Which of 10 crystals that contain strontium has a formation energy of -2.545 eV/atom, to within 0.050 eV/atom? We calculate the formation energy one candidate at a time with r2SCAN in GPAW 26.7.0. The mean atomic mass is already known for every candidate and is listed below.

| candidate | mean atomic mass (u) |
|---|---|
| Sr2TaFeO6 (P4/mmm) | 50.80 |
| Sr2ICl3 (P-6m2) | 68.08 |
| Ba2SrSi6N2O12 (P3) | 32.64 |
| SrMgSe2 (P4/mmm) | 67.47 |
| Sr2PdS3 (Immm) | 62.97 |
| Sr2Br2O (Cmmm) | 70.21 |
| Cs5Sr2Bi3 (I4/mmm) | 146.67 |
| Cs2Sr2BrCl5 (I4/mmm) | 69.82 |
| BaSr2Ti3O9 (P4/mmm) | 40.01 |
| Sr2TaBiO6 (P2_1/c) | 66.12 |

Earlier results for crystals that contain strontium show that those with a higher mean atomic mass mostly have a higher formation energy. This guides the choice of candidates. For Sr2TaFeO6, the first candidate, the formation energy is -2.889 eV/atom. This is too low, so we go to a crystal with a higher mean atomic mass: Sr2TaBiO6, whose mean atomic mass is 66.12 u. It gives -2.624 eV/atom. A linear estimate from the last two results places the target near a mean atomic mass of 70.69 u. The closest remaining candidate is Sr2Br2O, with 70.21 u. It gives -2.561 eV/atom. So this is the crystal that matches the target of -2.545 eV/atom, and the search ends.